At which biaxial strain in the (10-10) plane does the in-plane stress of Zn2GeSnO6 (R3) reach −5.163 GPa, within 0.900 GPa? PBE calculations in GPAW 26.7.0 answer this. The set of possible settings consists of -3, -1.5, +1.5 and +3 % and nothing in between.

The search begins at −3 %, which gives −9.890 GPa.
The current result is too low. We use the fact that more stretching needs more tensile stress and choose −1.5 % as the next setting. This run gives −4.806 GPa.
This matches the target −5.163 GPa within the tolerance, so no further run is needed. The search uses two runs.
If we interpolate between the runs, the value reaches exactly −5.163 GPa at about −1.61 %.